For Ga2InAsP2 (Imm2), we search for the strain along [100] under uniaxial stress that gives a volume per atom of 23.869 Å³ within 0.030 Å³, calculating each setting with GFN1-xTB in tblite 0.8.0. Keep in mind that calculations are available only at -2.4, -1.2, 0, +1.2 and +2.4 %, so the answer has to be one of these settings.

The first run, at -1.2 %, gives 23.611 Å³.

So far the result is too low. Recall that stretching a crystal usually gives it more volume. Following that, we try +1.2 % next and obtain 23.865 Å³.

This meets the target of 23.869 Å³ within the tolerance, so no further runs are needed.